## Screening crystals that contain cadmium for a target band gap

Sought is the one among 10 crystals that contain cadmium whose band gap equals 1.73 eV within 0.09 eV. Each candidate is calculated in turn with HSE06@PBE using GPAW 26.7.0. The crystal structures were relaxed with PBEsol before these calculations.

Known values of mean atomic mass for all candidates:

```
candidate           mean atomic mass (u)
Cd4Te2SeS (Cm)                       102
Cd4SiS6 (Cc)                          61
MgZnCd2S4 (Cm)                        55
Cd3HgSe4 (Pm)                        107
Zn2CdTe2Se (I-4m2)                    96
ZnCd2HgTe4 (I-4)                     125
Cd3Br3ClF2 (Fmm2)                     72
MgZnCd2O4 (Cm)                        47
CdSO4 (I-4)                           35
CdP2 (P4_32_12)                       58
```

Since earlier results for crystals that contain cadmium show a smaller band gap mostly where the mean atomic mass is higher, the candidates are chosen with this in mind.

A first calculation, for MgZnCd2S4, yields a band gap of 2.71 eV. With the value above the target, Cd3Br3ClF2 is tried next for its higher mean atomic mass of 72 u. The result is 3.21 eV. With Cd3Br3ClF2, the result moved away from the target, so factors other than the mean atomic mass play a part. The search goes on. The next candidate, Cd4Te2SeS, has a higher mean atomic mass (102 u), as the last result was too high. It gives 0.83 eV. A straight line through the last two results puts the target at a mean atomic mass of about 91 u. Of the candidates left, Zn2CdTe2Se comes nearest (96 u), and it gives 1.67 eV. That is close enough to 1.73 eV, so the search stops after four runs.